We search among 10 crystals of three elements for one with a Young's modulus of 300.26 GPa. A difference of 9.00 GPa is allowed. Each candidate is calculated in turn with GFN1-xTB in tblite.

The table shows the mean nearest-neighbour distance for each candidate. These values come from earlier calculations.

\begin{tabular}{lrr}
\hline
candidate & structure & mean nearest-neighbour distance (Å) \\
\hline
Si5CN8 & I-4 & 1.674 \\
Si7GeSn4 & Cm & 2.457 \\
Si3Ge3Sn2 & Pm & 2.463 \\
HfSi4C5 & P3m1 & 1.952 \\
SiGe2Sn3 & Cm & 2.527 \\
Si3SnC4 & P3m1 & 1.934 \\
Al5InP6 & C222 & 2.415 \\
Al5AsP4 & I-4m2 & 2.399 \\
Al6SbP5 & P3m1 & 2.400 \\
Si4Ge5Sn & Imm2 & 2.463 \\
\hline
\end{tabular}

For crystals of three elements, earlier results link mean nearest-neighbour distance and Young's modulus. Where the mean nearest-neighbour distance is larger, the Young's modulus is mostly lower. This helps us pick candidates.

Our first choice is HfSi4C5. The calculated Young's modulus is 124.21 GPa. This lies below the target. So we move to a smaller mean nearest-neighbour distance. Si5CN8 has 1.674 Å and gives 294.87 GPa. So this is the crystal we were looking for.